## Search for a given electron affinity among films that contain oxygen

To find which of 9 films that contain oxygen came to an electron affinity of 6.7 eV, within 0.1 eV, candidates were calculated singly in GPAW with PBE.

Earlier calculations had given the band gap for each candidate, listed in the table below.

```
candidate         crystal structure                     film  band gap (eV)
ZrGeO4(100)                    Cmmm                    9.9 Å            0.5
ScInO3(0001)                    R-3                    4.8 Å            2.1
Mg5Zn2O7(110)                     –  10 Å, Zn at the surface            1.1
MgZn2CdO4(010)                   Cm                    6.8 Å            1.4
BiVO4(001)                   I4_1/a                    5.9 Å            2.6
SnO2(001)                      Pbcn                    7.9 Å            0.6
Li2NbBiO6(11-20)                R-3                    5.3 Å            1.0
Ba2TaBiO6(010)                 C2/m                    9.1 Å            1.0
TaNO(001)                    P2_1/c                    5.2 Å            1.8
```

Among films that contain oxygen, a larger band gap had mostly gone with a smaller electron affinity in earlier results. The choice was guided by this.

1. BiVO4(001) was calculated first. Its electron affinity was 4.7 eV.
2. To raise the value, MgZn2CdO4(010) was calculated next, its band gap being 1.4 eV and thus smaller. The result was 4.5 eV.
3. MgZn2CdO4(010) went against the expected trend, moving away from the target, which showed that more than the band gap mattered. Since the value fell short of the target, the next candidate was ZrGeO4(100), with a smaller band gap of 0.5 eV. Its result was 7.0 eV.
4. From the last two results, a straight line gave a band gap of about 0.6 eV for the target. SnO2(001), at 0.6 eV, was the nearest remaining crystal and gave 6.7 eV.

The search ended here, since this was the crystal that had been sought.